# Setting the pressure to get the target melting point for BaS (rock salt)

My goal was a melting point of 2650.24 K for BaS (rock salt), within 5.00 K, by adjusting the pressure. I did the calculations in VASP 6.6.1 at the r2SCAN level. Melting was simulated with a machine-learned potential, and the result corrected to r2SCAN. Any run I do has to be at one of 0, 1, 2 and 3 GPa, as no other settings are possible.

Starting at 0 GPa, I got a value of 2323.21 K. The value from my first run was too low, and that run had used the last setting available in that direction. That left one side only, so I tried 2 GPa and got 2648.25 K. Close enough to the target, so I stopped here.